This search runs through 10 crystals that contain carbon one at a time, calculating the density with r2SCAN in the unnamed code, until one gives 8.0 g/cm³ within 0.1 g/cm³. Known beforehand for all candidates is the mean atomic mass, given here:

| candidate | mean atomic mass (u) |
|---|---|
| ZrC2 (P6/mmm) | 38.42 |
| WSiC2 (R3m) | 58.99 |
| Ti2NbCN2 (P3m1) | 38.11 |
| ZrHfC2 (P-6m2) | 73.43 |
| HfNbMoC (P-6m2) | 94.84 |
| TiTaNbC3 (Imm2) | 59.63 |
| GdB3C3 (R3m) | 32.24 |
| Pr3CdC (Pm-3m) | 109.43 |
| TaV5CN5 (P3m1) | 43.14 |
| Nb2MoCN2 (P3m1) | 53.63 |

The choice of the next candidate follows a trend from earlier results for crystals that contain carbon: where the mean atomic mass is higher, the density is mostly higher as well.

The search starts with Ti2NbCN2, which gives 6.3 g/cm³.

Since the value is below the target, the search moves to a higher mean atomic mass. TiTaNbC3, at 59.63 u, yields 9.1 g/cm³.

A straight line through the last two results puts the target at a mean atomic mass of about 51.18 u. Of the remaining candidates, Nb2MoCN2 comes nearest (53.63 u) and gives 8.3 g/cm³.

This is too high, so the next candidate has a lower mean atomic mass: TaV5CN5, with 43.14 u. It gives 7.9 g/cm³.

This matches 8.0 g/cm³ within the tolerance. The search ends here.